Selecting from crystals that contain aluminium by band gap

The aim is to find, among 11 crystals that contain aluminium, a crystal whose band gap is 2.454 eV to within 0.200 eV. Candidates are calculated one after another using HSE06 in the unnamed code. All calculations start from geometries previously relaxed with r2SCAN.

The table below gives the known mean atomic mass for every candidate.

```
candidate      structure  mean atomic mass (u)
NbAlRh2           P4/mmm                    81
Al2Cu3Ag            P3m1                    59
Mn2Al             I4/mmm                    46
AlCd2AgTe4          Amm2                   109
AlPSe2S2              C2                    47
LiAlO2             I-42d                    16
ScAl2GaAs4        P4/mmm                    59
AlInAsP              R3m                    62
SrAl2Ge2O8           P-3                    32
Sc2Al2Ga2InN7       Imm2                    35
TiNbAl6             Cmmm                    38
```

Previous calculations on crystals that contain aluminium show that a smaller band gap is mostly found together with a higher mean atomic mass. The next candidate is chosen with this in mind. The first candidate is AlCd2AgTe4, with a band gap of 1.050 eV. The result is too low, so a crystal with a lower mean atomic mass is taken next: NbAlRh2, with a mean atomic mass of 81 u. It gives 0.000 eV. The value for NbAlRh2 runs counter to the rule of thumb, moving away from the target. Mean atomic mass is therefore not the sole guide, and further candidates are considered. Since the value falls short of the target, the next candidate has a lower mean atomic mass. This is Al2Cu3Ag (59 u), which yields 0.000 eV. The last value being too low, Sc2Al2Ga2InN7 follows, with a lower mean atomic mass of 35 u. It returns 2.497 eV. This candidate satisfies the target within the tolerance, which completes the search after four runs.